We search for the pressure that brings the minimum direct gap of ScInO3 (C2/m) to 5.72 eV within 0.02 eV, using GLLB-SC in GPAW. The crystal structures stem from an earlier PBEsol relaxation. Runs are available at 0, 2.5, 5 and 10 GPa and at no other setting.

At 0 GPa, the first calculation yields 5.52 eV. The opening run at the edge of the range returns a value below the target. That leaves settings on one side only, and 2.5 GPa comes next, with a result of 5.63 eV.

From the last two runs, a linear estimate puts the target at about 4.5 GPa. The run at 5 GPa, the nearest available setting, returns 5.73 eV. That meets the target of 5.72 eV within the tolerance, and the search stops after three runs.

The table below lists every run described above, in the order we carry them out.

\begin{tabular}{lr}
\hline
pressure (GPa) & minimum direct gap (eV) \\
\hline
0 & 5.52 \\
2.5 & 5.63 \\
5 & 5.73 \\
\hline
\end{tabular}